The task is to find, among 13 crystals of space group P4/nmm, a crystal whose density is 2.53 g/cm³ within 0.30 g/cm³. Each candidate is computed in turn with PBE in VASP.

The table gives the known mean atomic mass of the candidates.

| candidate | mean atomic mass (u) |
|---|---|
| ZnTl2 | 158.0 |
| Sc2Os | 93.4 |
| AlAu2 | 140.3 |
| CoSi | 43.5 |
| InSb | 118.3 |
| KZrN | 48.1 |
| NiSi2 | 38.3 |
| AsTe2 | 110.0 |
| ScSi5 | 30.9 |
| In2Te2O | 100.2 |
| Ni2F | 45.5 |
| Cs2Al | 97.6 |
| BeGaN | 30.9 |

Since earlier results for crystals of space group P4/nmm show that a higher mean atomic mass mostly comes with a higher density, the mean atomic mass serves as a guide.

We begin with InSb and obtain 7.12 g/cm³.

To bring the result down, the search picks a crystal with a lower mean atomic mass: KZrN (48.1 u). It gives 2.68 g/cm³.

With this crystal the search ends after two runs.